Quantum ESPRESSO 7.5 calculations with PBEsol guide the search. The target is a minimum direct gap of 2.63 eV for SrCa2Ti3O9 (Amm2), within 0.03 eV. We vary the strain along [100] under uniaxial stress. Our data set gives results at -4.5, -3, -1.5 and 0 % only.

Run one uses 0 % and yields 2.32 eV. With the first run placed at the extreme end of the range and its result too low, the search could only move in one direction. -1.5 % was therefore tried next, giving 2.48 eV.

The last two runs give a linear estimate of about -2.9 %. We choose -3 %, the closest setting, and find 2.65 eV. The result is within the tolerance, so no further run is needed.